Searching crystals of space group Fmm2 for a target formation energy

This search looks among 10 crystals of space group Fmm2 for one whose formation energy equals 0.205 eV/atom, within 0.050 eV/atom. Candidates are calculated one after the other with PBE+D3(BJ) in VASP 6.6.1.

The following table gives the volume per atom of the candidates, as obtained in earlier calculations.

| candidate | volume per atom (Å³) |
|---|---|
| AlB6As7 | 18.589 |
| Cu2SnP2Cl2 | 20.582 |
| InB6N7 | 9.887 |
| B6SbN7 | 10.056 |
| InB6P7 | 16.734 |
| AlB6P7 | 16.336 |
| AlB7As8 | 18.358 |
| InB6Sb7 | 22.574 |
| InB6As7 | 18.985 |
| AlB6AsN6 | 10.764 |

Earlier results for crystals of space group Fmm2 show that those with a larger volume per atom mostly have a higher formation energy. The next candidate is chosen with this in mind.

The first crystal to be calculated is InB6As7, and the result is 0.520 eV/atom. Since the value is too high, a candidate with a smaller volume per atom is chosen next. This is InB6P7, whose volume per atom is 16.734 Å³, and its result is 0.170 eV/atom. With this result inside the tolerance, the crystal is identified, and the workflow stops after two runs.